Among 17 crystals of space group Pmm2, I searched for a mean nearest-neighbour distance of 2.3832 Å within 0.0300 Å, running PBE in GPAW for one candidate at a time.

Mean atomic mass is available for all candidates beforehand:

```
candidate,mean atomic mass (u)
Al2In2As3P,67.42
GeSnPbC,102.64
MgCdHg2Te4,131.04
Cu6GeSn,71.58
Cs2Pb2I3Cl3,116.73
Ge3PbTe2SeS,98.92
Zn5Pt3,114.02
Si3Sn4C,71.39
Ta3NbC4,85.47
GeSn,95.67
ZrHf2NbO8,55.76
Ti2Ta2CN3,63.96
Ni3Si2Ge,50.81
Zn3BiP,87.22
ZrTi3Si4,43.40
AlGaSbAs,73.35
V3Cr3Ga2,56.03
```

For crystals of space group Pmm2, previous results show a trend: higher mean atomic mass, mostly larger mean nearest-neighbour distance. The choice of candidates follows it. First candidate: Cu6GeSn, with a mean nearest-neighbour distance of 2.6304 Å. Too high. Moving to a lower mean atomic mass, I ran Ni3Si2Ge (mean atomic mass 50.81 u) and got 2.3469 Å. Linear estimate from the last two points: mean atomic mass about 53.47 u. Nearest candidate left: ZrHf2NbO8 at 55.76 u. Result: 2.0674 Å. For ZrHf2NbO8 the value moved away from the target. The tendency with mean atomic mass does not hold here. Since the value is too low, a higher mean atomic mass is needed. Si3Sn4C, with 71.39 u, gives 2.4386 Å. Fitting a line through the last two results gives a mean atomic mass of roughly 69.06 u. Of the remaining crystals, Al2In2As3P comes closest with 67.42 u, and gives 2.4978 Å. The rule of thumb fails for Al2In2As3P: its result is further from the target, so mean atomic mass is not all that counts. Since the value is too high, a lower mean atomic mass is needed. V3Cr3Ga2, with 56.03 u, gives 2.3809 Å. This crystal meets the target within the tolerance. Total: six runs.